A search among crystals of four elements for a prescribed longitudinal speed of sound

This search examines 12 crystals of four elements for a longitudinal speed of sound of 7.21 km/s, with a tolerance of 0.10 km/s. Each candidate is calculated individually with PET-OMat-S, using UPET 0.3.1. Earlier calculations provide the volume per atom for every candidate, as given in the following table.

| candidate | structure | volume per atom (Å³) |
|---|---|---|
| Zn6Te3Se2S | Pm | 25.8 |
| TaNb3As2N2 | Pmm2 | 14.4 |
| Ti3CrAlN5 | Cm | 9.2 |
| Fe2Ni2Pt3Ir | Pmmm | 13.5 |
| Ta3Nb3C2N4 | Pmm2 | 11.2 |
| YSc2InN4 | Cm | 12.7 |
| Ti2Ta2VN5 | P-6m2 | 10.1 |
| MgZn2Cd3S6 | P3m1 | 23.6 |
| Cd4TeSeS2 | Cm | 29.5 |
| NbV5CoRh | Pmm2 | 13.8 |
| Ta2NbVN4 | Pmm2 | 10.5 |
| Al2Ga2InP5 | R3m | 21.9 |

In earlier results for crystals of four elements, the crystals with a larger volume per atom mostly have a lower longitudinal speed of sound. The search makes use of this. Starting with Fe2Ni2Pt3Ir, one obtains a longitudinal speed of sound of 4.19 km/s. As the result falls short of the target, the next candidate should have a smaller volume per atom. Ti3CrAlN5, at 9.2 Å³, is chosen and yields 9.11 km/s. A linear estimate from the two latest results gives a volume per atom of approximately 10.9 Å³. Of the candidates not yet calculated, Ta3Nb3C2N4 lies nearest at 11.2 Å³, and it yields 7.15 km/s. It is thus the crystal that was sought, and the search ends here.